# Identifying, among crystals with the Heusler structure that contain palladium, a crystal of given volume per atom

The task is to find which of 11 crystals with the Heusler structure that contain palladium has a volume per atom of 15.0 Å³, within 0.2 Å³. The volume per atom is calculated for one candidate at a time with PBEsol in VASP.

The candidates and their known mean atomic mass are listed below.

```
candidate  mean atomic mass (u)
AlCuPd2                   75.84
YPd2Sn                   105.11
LiPd2Ge                   73.10
MnCuPd2                   82.83
LiHfPd2                   99.57
LiPd2Pb                  106.75
LiPd2Sn                   84.62
ZnPd2Bi                  121.80
LiGa2Pd                   63.20
InCuPd2                   97.80
LiPd2Si                   61.97
```

For crystals with the Heusler structure that contain palladium, earlier results indicate that the volume per atom is mostly larger where the mean atomic mass is higher. This trend is used to select the next candidate.

The first calculation, for LiPd2Pb, gives 16.3 Å³. With the value too high, the next choice is InCuPd2, whose mean atomic mass of 97.80 u is lower. The calculation gives 15.0 Å³. This lies within the tolerance, which identifies this crystal as the one sought.